### Determination of the biaxial strain in the (0001) plane at which SnSe2 (CdI2 type) attains a prescribed maximum zone-centre phonon frequency without LO shift

For SnSe2 (CdI2 type), the biaxial strain in the (0001) plane is sought at which the maximum zone-centre phonon frequency without LO shift equals 227.60 cm⁻¹ within a tolerance of 1.00 cm⁻¹. The calculations are done with PBE+D3(BJ) in VASP 6.6.1. Runs are possible at -1.2, 0, +1.2 and +2.4 %, and at no intermediate or other setting.

Starting at 0 %, the calculation gives 240.16 cm⁻¹.
The value is too high, and with only one run the direction is undetermined. The second run, at -1.2 %, gives 247.12 cm⁻¹.
A linear estimate from the last two results places the target at about +2.2 %. The closest setting available, +2.4 %, gives 227.26 cm⁻¹.
The target is thus met within the tolerance, and the search concludes after three runs.